Among 13 crystals that contain bismuth, I searched for a minimum direct gap of 1.555 eV within 0.100 eV, running PBEsol in GPAW for one candidate at a time. Known mean nearest-neighbour distances from earlier calculations, per candidate:

| candidate | mean nearest-neighbour distance (Å) |
|---|---|
| BiAsO4 (I-4) | 1.8002 |
| Ge2BiSbS5 (Cm) | 2.5505 |
| KMnBi (P4/nmm) | 3.0285 |
| SrBiAsO6 (P312) | 1.9692 |
| Cs2LiBiBr6 (P4/mmm) | 2.9582 |
| BaLiBi (P-6m2) | 3.1010 |
| BaLaBiI8 (C2) | 3.2586 |
| RbK2BiCl6 (Fm-3m) | 2.9860 |
| AgBiS2 (R3m) | 2.5508 |
| NaLaMg4Bi4 (P2/m) | 2.9901 |
| Ca4Bi2O (I4/mmm) | 2.6880 |
| LaAl2BiO6 (Imm2) | 2.0004 |
| AlBiS3 (P2_1/m) | 2.4827 |

In crystals that contain bismuth, the mean nearest-neighbour distance and minimum direct gap have mostly moved in opposite directions in earlier results: a larger mean nearest-neighbour distance, a smaller minimum direct gap. That is used to pick the next candidate.

1. SrBiAsO6 first: 1.920 eV.
2. That is above target. Next is LaAl2BiO6, with a larger mean nearest-neighbour distance of 2.0004 Å. Result: 3.288 eV.
3. The rule of thumb fails for LaAl2BiO6: its result is further from the target, so mean nearest-neighbour distance is not all that counts. Since the value is too high, a larger mean nearest-neighbour distance is needed. AgBiS2, with 2.5508 Å, gives 1.496 eV.

This crystal meets the target within the tolerance. Total: three runs.